## Targeting a given mean nearest-neighbour distance within crystals of space group I4/mmm that contain tungsten

Which of 11 crystals of space group I4/mmm that contain tungsten has a mean nearest-neighbour distance of 2.669 Å within 0.007 Å? To answer this, the mean nearest-neighbour distance was calculated candidate by candidate using PET-MAD-S 1.6 in UPET. For all candidates, the mean atomic mass is already known and is given in the following table.

| candidate | mean atomic mass (u) |
|---|---|
| NbW2 | 153.53 |
| Ga3W | 98.25 |
| Al3W | 66.20 |
| WSi2 | 80.00 |
| Al4CuW | 59.22 |
| Al3W2 | 89.73 |
| Nb2W3 | 147.47 |
| TaW6 | 183.43 |
| WGe2 | 109.70 |
| Hf4WN5 | 96.78 |
| TaW2 | 182.88 |

For crystals of space group I4/mmm that contain tungsten, earlier results indicate that the mean nearest-neighbour distance tends to be larger when the mean atomic mass is higher. This was used to select the next candidate. First, Ga3W was calculated. The result is 2.682 Å. Too high. Moving to a lower mean atomic mass, the next candidate is Al3W2 (89.73 u), which yields 2.671 Å. The result matches the target of 2.669 Å within the tolerance, so this is the crystal sought.